Among 10 crystals that contain sodium, one is sought whose elastic constant C11 lies within 5.0 GPa of 41.1 GPa. Candidates are calculated one after the other, using PET-OMAD-S in UPET 0.3.1.

Below is the mean nearest-neighbour distance for every candidate. These values were calculated earlier.

| candidate | structure | mean nearest-neighbour distance (Å) |
|---|---|---|
| KNaHgTe2 | P-4m2 | 3.07 |
| NaSbO3 | R-3 | 2.07 |
| Na3PSe3 | P2_13 | 2.58 |
| NaNO3 | R-3c | 1.49 |
| NaTl2RhF6 | Fm-3m | 2.21 |
| Na3AsSe4 | I-43m | 2.59 |
| Na2HCl | P4/mbm | 2.49 |
| NaTlO2 | R-3m | 2.35 |
| NaLiS | P4/nmm | 2.56 |
| Na3PSe4 | P-42_1c | 2.50 |

The choice is guided by earlier results for crystals that contain sodium. In these, a larger mean nearest-neighbour distance mostly comes with a lower elastic constant C11.

NaNO3 is calculated first. It gives 60.1 GPa.

The result is above the target. The next candidate should have a larger mean nearest-neighbour distance. NaSbO3, at 2.07 Å, gives 196.8 GPa.

NaSbO3 did not behave as the rule of thumb expects. Its result went further from the target. So the mean nearest-neighbour distance alone does not decide. Because the last result is too high, the next choice is KNaHgTe2, a crystal with a larger mean nearest-neighbour distance (3.07 Å). It gives 32.4 GPa.

Below the target. The search turns to Na3AsSe4, whose mean nearest-neighbour distance is 2.59 Å, a smaller value. Its result is 42.8 GPa.

The search ends with this crystal, after four runs. Its result is within the tolerance.